Suppose we need the density of WMo (Cmmm) to be 14.86 g/cm³, within 0.02 g/cm³. We find the biaxial strain in the (010) plane that achieves this by calculating with PET-OMAD-S in UPET at one setting after another. The available settings are -1.5, -0.75, 0, +0.75 and +1.5 %. Any answer therefore has to be one of these values.

To start, we try 0 %, which gives 14.96 g/cm³. The result so far is too high. Since stretching a crystal usually lowers its density, the next setting should lie on the side that corrects this, so we ran +1.5 %, which gave 14.74 g/cm³. A straight line through the last two runs reaches the target at about +0.68 %. The nearest available setting is +0.75 %, which gives 14.85 g/cm³. The value is within the tolerance, which completes the search after three runs.

The table below lists every run described above, in the order in which it was made.

```
strain (%)  density (g/cm³)
0                     14.96
1.5                   14.74
0.75                  14.85
```